The task: find one of 12 crystals that contain zirconium whose mean nearest-neighbour distance is 2.066 Å, within 0.030 Å. We calculate candidates one by one with MACE-MPA-0+D3(BJ) in MACE 0.3.16. The mean atomic mass of every candidate is already known. The table lists it.

```
candidate    structure  mean atomic mass (u)
ZrHf2SiO8        I-4m2                 50.36
Zr3TiSe2O6          Pm                 47.96
SrZrTiPbO6        Pmm2                 52.99
Zr3TiNi4Ge4      P-43m                 70.57
ZrSi4GeO12          C2                 26.01
BaSrZr2O6         Cmcm                 50.34
BaZrAl2O6       P4/mmm                 37.85
ZrTe5             Cmcm                121.54
ZrSiGePbO8         I-4                 43.93
ZrHfTi2O8         Pmm2                 41.12
ZrHfSe2S2           Cm                 81.96
RbZr2InO6        I-42m                 47.87
```

Earlier results for crystals that contain zirconium show that those with a higher mean atomic mass mostly have a larger mean nearest-neighbour distance. We use this to guide the choice. We start with ZrSi4GeO12. The result is 1.655 Å. The value falls short. We choose SrZrTiPbO6, whose mean atomic mass of 52.99 u is higher. The calculation yields 2.068 Å. This is the crystal we are looking for, so the search ends.